# The longitudinal speed of sound of crystals of three elements and a search for a set value

Among 15 crystals of three elements, we look for one with a longitudinal speed of sound of 4.156 km/s, to within 0.100 km/s. Candidates are calculated one after another with PBEsol in VASP.

Each candidate comes with its mean atomic mass, which is already known:

```
candidate  structure  mean atomic mass (u)
Zn3CdO4        Pm-3m                    47
Sc2AsO          R-3m                    45
Cd4TeSe3          Cm                   102
Ca6GeO8        Fm-3m                    29
PdW2B2          Immm                    99
LuTaO4         I-4m2                    70
InAuTe      P6_3/mmc                   146
CaAl2Se4         I-4                    59
Pt4SeS3        Pm-3m                   119
Sr2SeS        P4/mmm                    72
K2PdF4        P4/mmm                    37
Pb3Te2S        P-3m1                   151
AgInTe2        I-42d                   119
NbAl3Ni2      P4/mmm                    49
SrCdO2        P4/mmm                    58
```

The choice of candidate rests on a trend from earlier results for crystals of three elements. Those with a higher mean atomic mass mostly show a lower longitudinal speed of sound.

1. The calculation for Ca6GeO8, the first candidate, gives 7.700 km/s.
2. Too high, so we move to a higher mean atomic mass. For Pt4SeS3, with 119 u, the result is 4.188 km/s.

This is the crystal sought. It was found after two runs.